Which of 15 crystals that contain oxygen has a minimum direct gap of 1.9 eV, within 0.1 eV? To find out, we calculate the minimum direct gap with PBEsol+D3 in GPAW, one candidate at a time. Keep in mind that a different method, PBE, was used to relax the crystal structures before these calculations were done. The table below gives the known mean atomic mass of each candidate.

```
candidate     structure  mean atomic mass (u)
Al2GaInCd2O8         Pm                 42.24
MgZn2O3              Cm                 33.84
ZnSnO3             C2/m                 46.42
Si2As2O          Cmc2_1                 44.40
Ga3InO6              Cm                 42.00
GaBiO4           P3_121                 57.12
AlGaO3               R3                 28.94
Al2O3              R-3c                 20.39
Cd2SeSO8             Pm                 38.65
Zn2Al2GaInO8         Pm                 35.52
LuAl2BiO6            R3                 53.39
Au2AsPO8             C2                 52.32
LiAlO2         P4_12_12                 16.48
CdSeO4             Cmcm                 42.56
SiGeO4           P2_1/c                 27.45
```

For crystals that contain oxygen, earlier results show that the mean atomic mass and the minimum direct gap mostly move in opposite directions, so that a higher mean atomic mass goes with a smaller minimum direct gap. We used this trend to pick the next candidate. The first candidate is LiAlO2, and its minimum direct gap comes out as 4.5 eV. We need to bring the value down, so the next crystal should have a higher mean atomic mass. We pick Cd2SeSO8 (38.65 u) and get 2.3 eV. A straight line through the last two results puts the target at a mean atomic mass of about 42.68 u. Of the candidates left, CdSeO4 comes nearest, with 42.56 u, and it gives 1.9 eV. That matches the target of 1.9 eV, and so this crystal is the one sought. The search took three runs in total.